We search among 9 crystals of space group R3 for one with a band gap of 2.75 eV. A difference of 0.10 eV is allowed. Each candidate is calculated in turn with HSE06@PBE in GPAW. We did not relax the structures again. They had been relaxed with r2SCAN before.

For each candidate we already know the mean atomic mass:

| candidate | mean atomic mass (u) |
|---|---|
| LuAl2InO6 | 43.97 |
| Zn2Ge2N3Cl3 | 42.44 |
| Al2Ga3InN6 | 38.50 |
| CsHgAs3O6 | 59.48 |
| Li2TaNbO6 | 38.37 |
| YAlIn2O6 | 44.15 |
| Cd3SeS2 | 80.05 |
| K6NbSbSe8 | 67.56 |
| Cd3Se2S | 87.87 |

For crystals of space group R3, earlier results link mean atomic mass and band gap. Where the mean atomic mass is higher, the band gap is mostly smaller. This helps us pick candidates. Our first choice is K6NbSbSe8. The calculated band gap is 2.40 eV. The value is below the target. Next comes CsHgAs3O6, whose mean atomic mass is lower at 59.48 u. The result is 2.74 eV. The result is close enough to 2.75 eV, and the search stops here.